At which strain along [100] under uniaxial stress does the volume per atom of AlGaO3 (C2/m) reach 10.05 Å³, within 0.01 Å³? Answered by PBEsol calculations in the unnamed code. Settings other than -1.6, -0.8, 0, +0.8 and +1.6 % cannot be run.

Start at +0.8 %, giving 10.11 Å³. Value too high. Because stretching a crystal usually gives it more volume, the search moves to 0 %. Result: 10.08 Å³.

A straight line through the last two runs reaches the target near -0.80 %. The nearest available setting is -0.8 %, which gives 10.04 Å³. This lies within tolerance. No further runs are needed.

The runs are collected in the table below, earliest first.

```
strain (%)  volume per atom (Å³)
0.8                        10.11
0                          10.08
-0.8                       10.04
```